## Search over strain along [11-20] under uniaxial stress for the density of GaInSb2 (P3m1)

GaInSb2 (P3m1), density. Want 5.814 g/cm³, within 0.006 g/cm³. Will scan strain along [11-20] under uniaxial stress. LDA calculations in CP2K. The available settings are -3.6, -2.4, -1.2 and 0 %. Nothing in between can be run.

At -2.4 % the value is 5.851 g/cm³. So far the value is too high. We know that stretching a crystal usually lowers its density. That points to 0 %, which gives 5.779 g/cm³. From a straight line through the last two results: about -1.2 %. Nearest setting, -1.2 %, gives 5.813 g/cm³. The result is within the tolerance. The search is finished after three runs.